For ZnAlGaSe4 (I-4), the mean nearest-neighbour distance depends on the pressure. This search finds the pressure that gives a mean nearest-neighbour distance of 2.4059 Å, within 0.0009 Å. The calculations are done with r2SCAN in the unnamed code. Only the settings 0, 0.5, 1 and 2 GPa are available for runs.

At 0 GPa, the first run gives 2.4150 Å. The current value is too high. It is known that pressure usually brings the atoms closer together. The search therefore moves to 1 GPa, which gives 2.4055 Å. This meets the tolerance. The workflow ends the search.